# Share of Pd replaced by Au and the longitudinal speed of sound of Pd (fcc)

The task is to find the share of Pd replaced by Au at which Pd (fcc) has a longitudinal speed of sound of 4.7 km/s, within 0.1 km/s. The runs use PBEsol in VASP. Only the following settings are available: 0, 50, 75 and 100 %.

The first run is at 50 %. It gives 4.0 km/s. A second run is needed to find the direction, since the value is too low. At 0 % it gives 4.8 km/s. The result is close enough to the target 4.7 km/s. No further run is needed. By interpolation, the value would be exactly 4.7 km/s at about 6.2 %.